### Which of the crystals that contain aluminium has the wanted minimum optical phonon frequency: work so far

We are looking for a crystal among 12 crystals that contain aluminium whose minimum optical phonon frequency is 31.86 cm⁻¹, to within 6.00 cm⁻¹. Each candidate is calculated with PET-OMat-S in UPET, one after the other.

Earlier calculations already give the bulk modulus for every candidate. These values are collected here.

```
candidate       structure  bulk modulus (GPa)
Al8Ni5Cu2Ru          Cmmm               153.5
GaAlP2               P3m1                79.3
Al5GaAs3N3           P3m1                92.5
Al5NiCu               R3m                98.9
Al4SeC2S              I-4               105.7
Al3Ga3Sb5P           P3m1                48.8
HfAlCu       half-Heusler               112.2
AlGa2P2N            I-4m2                95.2
TiAl3Co4            Im-3m               171.7
HfTi3AlN3           P-3m1               188.3
AlNi4                I4/m               186.9
Al5In3Sb8              Cm                43.7
```

We let earlier results guide the search. For crystals that contain aluminium, those with a higher bulk modulus have mostly shown a higher minimum optical phonon frequency.

For the first candidate, HfAlCu, the result is 203.66 cm⁻¹.

The result is above the target, which points to a crystal with a lower bulk modulus. Next is Al5In3Sb8 (43.7 GPa), giving 30.84 cm⁻¹.

This is within the tolerance, so this crystal is the one sought.